At which biaxial strain in the (111) plane does Ge (diamond) attain a density of 5.300 g/cm³, within 0.020 g/cm³? Tersoff calculations in LAMMPS address this. We considered exclusively the values 0, +1, +2 and +3 %.

The first run, at 0 %, gives 5.330 g/cm³.

Because stretching a crystal usually lowers its density, a result that is too high points to +1 % as the next setting. This run gives 5.245 g/cm³. No setting meets the tolerance. The target of 5.300 g/cm³ lies between the results for the neighbouring settings 0 % and +1 %, yet neither is close enough. The closest is 0 %, with 5.330 g/cm³. A straight line between the two results reaches the target at about +0.4 %.